The task is to find a density of 4.9 g/cm³, within 0.2 g/cm³, among 11 crystals that contain magnesium. Candidates are calculated one at a time using PBEsol in VASP 6.6.1.

The following table gives the known mean atomic mass for all candidates.

| candidate | mean atomic mass (u) |
|---|---|
| MgCo6P4 (P-6m2) | 45.62 |
| LaMgAg2 (Heusler) | 94.74 |
| BaMg2SbAs (C2/m) | 76.52 |
| Mg4PbS5 (I4/mmm) | 46.47 |
| Mg2SiGeO6 (R3) | 24.53 |
| MgSn2Pb2Te5 (P4mm) | 131.41 |
| Mg3Zn (P6_3/mmc) | 34.57 |
| YMg2B6 (Cmmm) | 22.49 |
| Mg2ScNbO6 (P4/mmm) | 28.25 |
| Mg5AgAu6 (P3m1) | 117.60 |
| Mg5Al3 (Amm2) | 25.31 |

Candidates are chosen using a trend seen in earlier results for crystals that contain magnesium. Those with a higher mean atomic mass mostly show a higher density. The first result, for Mg4PbS5, is 4.0 g/cm³. Too low. The next choice is BaMg2SbAs, whose mean atomic mass of 76.52 u is higher, and its result is 4.4 g/cm³. A straight line through the last two results puts the target at a mean atomic mass of about 114.08 u. Of the remaining candidates, Mg5AgAu6 comes nearest (117.60 u), and it gives 10.8 g/cm³. Too high. The next choice is LaMgAg2, whose mean atomic mass of 94.74 u is lower, and its result is 6.9 g/cm³. Status: no match found. The rule guiding the search, together with the results so far, puts the required mean atomic mass between 76.52 u and 94.74 u. None of the candidates not yet computed lies there. Closest result: BaMg2SbAs, with 4.4 g/cm³.